Selecting from crystals that contain gallium by band gap

Problem: which of 12 crystals that contain gallium has a band gap of 1.5 eV, within 0.1 eV? We calculate the band gap one candidate at a time, with PBEsol in FLEUR MaX-R8.1. Before these calculations, all structures had been relaxed with LDA. The table below gives the known mean atomic mass of every candidate.

```
candidate    structure  mean atomic mass (u)
GaN           wurtzite                    42
GaInN2            P3m1                    53
Ba2ScGaO4F2     I4/mmm                    49
Sc5GaN6          P-62m                    32
AlGa2Sb3          P3m1                    89
AlGaIn2N4           Pm                    48
Al5GaN6           P31m                    24
Ti3Ga3In2        P-6m2                    73
YScGaN3           P3m1                    41
GaAlSb2           P3m1                    85
GaInAg2Te4        Fmm2                   114
Ba2GaInO4F2     I4/mmm                    56
```

Among crystals that contain gallium, a higher mean atomic mass mostly goes with a smaller band gap. This is known from earlier results. It helps us choose the next candidate.

The first candidate is AlGa2Sb3. Its band gap comes out as 0.4 eV.

That value is too low. A lower mean atomic mass should help, so we try Ti3Ga3In2 (73 u). The result is 0.0 eV.

The result for Ti3Ga3In2 moved away from the target. This goes against the rule of thumb. Clearly the mean atomic mass is not all that counts. We continue the search. We are below the target. We therefore move to a lower mean atomic mass. The candidate GaN has 42 u and gives 2.1 eV.

The last result lies above the target. We pick Ba2GaInO4F2, since its mean atomic mass of 56 u is higher. Its result is 1.5 eV.

The tolerance is met. We have found the crystal after four runs.